### The effective electron mass of MoO3 (single layer) as a function of biaxial strain in its plane: work so far

Using LDA in Quantum ESPRESSO 7.5, we search for the biaxial strain in its plane that brings the effective electron mass of MoO3 (single layer) to 0.635 mₑ, accepting any result within 0.020 mₑ. The crystal structures were relaxed beforehand with PBEsol, a different method from the one used for these values. The calculations can be done at 0, +0.75, +1.5 and +3 % and at no other settings.

Our first calculation was done at +1.5 %. It gives 0.759 mₑ.

The value is above the target. With only one point we cannot yet see the direction, so the next run was at +0.75 %, giving 0.629 mₑ.

The value is within the tolerance, and we stopped the search at this point, after two runs in total.